The search covers 12 films that contain lithium, with the aim of finding a work function of 4.11 eV (tolerance 0.05 eV). Candidates were calculated one after another with PBEsol in Quantum ESPRESSO 7.5. The mean nearest-neighbour distance of each candidate, taken from earlier calculations, is listed below.

```
candidate         crystal structure                    film  mean nearest-neighbour distance (Å)
Li2FeCoO4(010)                 C2/m                   4.2 Å                               1.8684
LiC6(10-10)                  P6/mmm                   3.7 Å                               1.4652
Li3Cd(110)                    Fm-3m                   4.7 Å                               2.8494
Li5In4(11-20)                 P-3m1                   9.4 Å                               2.8514
LiCdAg2(110)                      –  9 Å, Cd at the surface                               2.7529
LiFeO2(001)                I4_1/amd                   8.1 Å                               1.9824
LiMoO2(11-20)                  R-3m                   8.3 Å                               2.0008
LiAl2Rh(110)                Heusler                  10.6 Å                               2.5375
Li2GaRh(110)                  F-43m                   4.2 Å                               2.4918
Na2LiSbO4(11-20)              P-6m2                   9.0 Å                               1.9930
Li2Al3Au3(111)                    –  9 Å, Al at the surface                               2.6787
Li2GaPd(110)                  F-43m                   8.5 Å                               2.5314
```

Among films that contain lithium, a larger mean nearest-neighbour distance has mostly gone with a smaller work function in earlier results, and the selection was made accordingly.

1. The search starts with LiC6(10-10), which gives 6.24 eV.
2. The result is too high. The next candidate, Li2Al3Au3(111), has a larger mean nearest-neighbour distance (2.6787 Å) and gives 4.14 eV.

This crystal is the one sought, and the search ends after two runs.